For Sr2TiMnO6 (P4/mmm), the strain along [100] under uniaxial stress is sought that yields a density of 5.610 g/cm³, with a tolerance of 0.004 g/cm³. Answers are obtained from LDA calculations carried out with VASP. In the present work, only the settings -1, 0, +1 and +2 % were accessible to calculation.

We begin at 0 %, which gives 5.638 g/cm³. The current value is too high. As stretching a crystal usually lowers its density, the appropriate next setting is +2 %, for which the calculation returned 5.578 g/cm³.

A linear estimate from the last two runs gives about +0.9 %. The nearest setting that can be used is +1 %, yielding 5.609 g/cm³. The value thus meets the target of 5.610 g/cm³ within the stated tolerance, and the search ends here after three runs.